## Identification of a crystal with a specified Debye temperature among crystals that contain carbon

Among 11 crystals that contain carbon, a crystal with a Debye temperature of 476.10 K ± 10.00 K is sought. Candidates are calculated one after another using UPET at the PET-MAD-S 1.6 level. The table below lists the volume per atom of the candidates, as determined in earlier calculations.

| candidate | structure | volume per atom (Å³) |
|---|---|---|
| Hf2TiCN2 | Pm | 11.26 |
| TaSi4C5 | R3m | 11.10 |
| Zr2Hf2NbC3N2 | Imm2 | 12.13 |
| TaVC | P3m1 | 12.37 |
| YB2C2 | P4/mbm | 10.39 |
| Hf3TiAl2C2 | P-6m2 | 15.75 |
| TiNbCN | P-6m2 | 12.29 |
| TiAlMo2C2 | P6_3/mmc | 12.21 |
| ZrTa3C2 | C2/m | 14.44 |
| Sn5C3 | P-43m | 20.18 |
| HfTaC2 | P4/mmm | 11.70 |

Earlier results for crystals that contain carbon show that those with a larger volume per atom mostly have a lower Debye temperature. This is used to guide the choice of candidates. The search begins with TiAlMo2C2, giving 578.67 K. To bring the value down, the search moved to a larger volume per atom: ZrTa3C2, with 14.44 Å³, gave 395.48 K. A straight line through the last two results put the target at a volume per atom of about 13.46 Å³. Of the remaining candidates, TaVC came nearest (12.37 Å³) and gave 470.78 K. The result lies within the tolerance, and the crystal is taken as the one that was looked for.